Solution: picking one of the crystals of space group R-3c that contain oxygen with a set band gap

Using GLLB-SC in GPAW 26.7.0, candidates among 10 crystals of space group R-3c that contain oxygen are calculated one by one until one has a band gap within 0.20 eV of 6.15 eV. All structures come from an earlier relaxation with PBE, a different method. The table gives the known mean atomic mass of the candidates:

| candidate | mean atomic mass (u) |
|---|---|
| NbCuO3 | 41 |
| TeO3 | 44 |
| MgCO3 | 17 |
| Y2O3 | 45 |
| Al2O3 | 20 |
| Ga2O3 | 37 |
| YAlO3 | 33 |
| ZnCO3 | 25 |
| CdCO3 | 34 |
| NaNO3 | 17 |

Earlier results for crystals of space group R-3c that contain oxygen show that those with a higher mean atomic mass mostly have a smaller band gap. This guides the choice of the next candidate.

The search begins with NbCuO3, which gives 1.89 eV.

Since the value is too low, the search moves to a lower mean atomic mass. The choice is ZnCO3 (25 u), which gives 6.17 eV.

Match found. The search is complete after two runs.